The aim here is to find the thickness of a film with (11-20) faces at which Al2PN (P3m1) attains a minimum direct gap of 1.141 eV, to within 0.030 eV. The minimum direct gap is computed with revPBE+D3(BJ) in CP2K 2026.2. The crystal structures entering these calculations had been relaxed with r2SCAN in a prior step. It should be kept in mind that the calculations were restricted to 5.2, 7, 8.7 and 10.5 Å.

The first run, at 10.5 Å, gives 1.022 eV. A value that is too low at the very end of the range leaves only one direction open. The search accordingly moves to 7 Å, where the result is 1.589 eV. With the target between the values at 7 Å and 10.5 Å, a run at the intermediate setting 8.7 Å follows. It yields 1.162 eV. The value falls within the tolerance, and the search stops here, having used three runs.